**Tuning the mean nearest-neighbour distance of CdO (zinc blende) through the thickness of a film with (110) faces**

The task is to find the thickness of a film with (110) faces at which CdO (zinc blende) has a mean nearest-neighbour distance of 2.146 Å, within 0.002 Å. Calculations with PBEsol, run in Quantum ESPRESSO, provide the answer. The available runs cover 5.4, 7.2, 9 and 10.8 Å and nothing in between.

A first run at 7.2 Å returns 2.127 Å. This falls short of the target, but with only one result the direction is unclear. A second run at 9 Å gives 2.141 Å. The result is closer, but not yet at the target, so we continue to 10.8 Å and get 2.146 Å. This lies close enough to the target to end the search.